The target was a mean nearest-neighbour distance of 2.370 Å for Si (Cmcm), with a tolerance of 0.004 Å, and the setting to find was the biaxial strain in the (100) plane. All runs used PBEsol in the unnamed plane-wave code. The calculations could only be run at -3, -1.5, 0, +1.5 and +3 %.

My first run was at 0 %. It gave 2.339 Å.

The result so far was too low, and stretching a crystal usually moves its atoms apart. That pointed to +3 % as the next setting, which gave 2.372 Å. With that run inside the tolerance, the search was complete after two runs.